I looked among 16 films with (100) faces that contain oxygen for an electron affinity of 3.634 eV, within 0.100 eV. The electron affinity was calculated for one candidate after another, with r2SCAN in the unnamed plane-wave code.

The following table shows, for every candidate, the mean nearest-neighbour distance known from earlier calculations.

\begin{tabular}{lrrr}
\hline
candidate & crystal structure & film & mean nearest-neighbour distance (Å) \\
\hline
Ba2Cu2O3(100) & C2/m & 12.9 Å & 1.98 \\
BaSrCa2Sb2O(100) & I4mm & 4.8 Å & 2.71 \\
Sr2SO3(100) & – & 10 Å, S at the surface & 1.91 \\
WO3(100) & P4/ncc & 13.1 Å & 1.79 \\
LaClO(100) & P4/nmm & 8.3 Å & 2.55 \\
Na3BiO4(100) & I-42m & 7.9 Å & 2.08 \\
Sr3SiO(100) & Pnma & 14.1 Å & 2.64 \\
SiO2(100) & P4\_32\_12 & 5.0 Å & 1.62 \\
BaZrO3(100) & I4/mcm & 9.0 Å & 2.15 \\
Ga2O3(100) & Pbcn & 7.4 Å & 1.89 \\
Ba2PdO3(100) & Immm & 7.7 Å & 2.17 \\
HfTiO4(100) & – & 12 Å, O at the surface & 1.89 \\
Sr2TiSnO6(100) & I4/m & 8.5 Å & 2.04 \\
ZrHf3O8(100) & Cmmm & 6.8 Å & 1.99 \\
HfWO4(100) & Pmn2\_1 & 9.1 Å & 1.95 \\
KLaHf2O6(100) & I-42m & 5.7 Å & 2.10 \\
\hline
\end{tabular}

For films with (100) faces that contain oxygen, earlier results indicate that a larger mean nearest-neighbour distance mostly goes with a smaller value of electron affinity, and I chose the candidates with this in mind.

I started with Sr2SO3(100), which gives 3.275 eV. That is too low, so I turned next to a crystal with a smaller mean nearest-neighbour distance: Ga2O3(100), whose mean nearest-neighbour distance is 1.89 Å. It gives 3.654 eV. So this is the crystal that the search was meant to find, reached after two runs.